Searching films with (100) faces for a target ionisation energy

The question here is which of 12 films with (100) faces has an ionisation energy of 5.31 eV, within 0.10 eV. We calculate the ionisation energy one candidate at a time, with PBE+D3(BJ) in GPAW 26.7.0. We started from structures that had been relaxed with PBE. Earlier calculations give the band gap of all candidates, collected in the following table.

```
candidate,crystal structure,film,band gap (eV)
Al3AsN2(100),Imm2,4.9 Å,0.925
Ga2SbP(100),Pmn2_1,8.3 Å,1.280
MgH2(100),rutile,13.5 Å,3.336
BaCdSbF(100),P4/nmm,4.6 Å,0.723
Ga3In2P5(100),Imm2,6.0 Å,0.704
InCuSe2(100),Pmn2_1,8.3 Å,0.413
AlGaO3(100),C2/m,11.8 Å,3.005
LiBeP(100),P4/nmm,7.2 Å,1.569
Li2AgSb(100),Cmcm,8.1 Å,0.459
SnO2(100),rutile,9.7 Å,1.322
Ga2AsP(100),Pmn2_1,7.9 Å,1.637
Al2O3(100),C2/m,17.4 Å,4.284
```

Previous results for films with (100) faces show ionisation energy mostly increasing with band gap, so the candidates are chosen with that in mind.

1. First up is MgH2(100). The calculation gives an ionisation energy of 6.01 eV.
2. Above target. Going to a smaller band gap, we calculate AlGaO3(100) (3.005 eV) and get 6.83 eV.
3. The rule of thumb did not hold for AlGaO3(100), whose result moved away from the target. So band gap alone does not decide it. We need to come down, so we try LiBeP(100), whose band gap of 1.569 eV is smaller. The calculation gives 4.33 eV.
4. Too low, so we pick a candidate with a larger band gap. Ga2AsP(100) has 1.637 eV and gives 5.29 eV.

This is the crystal we were looking for, and the search ends here.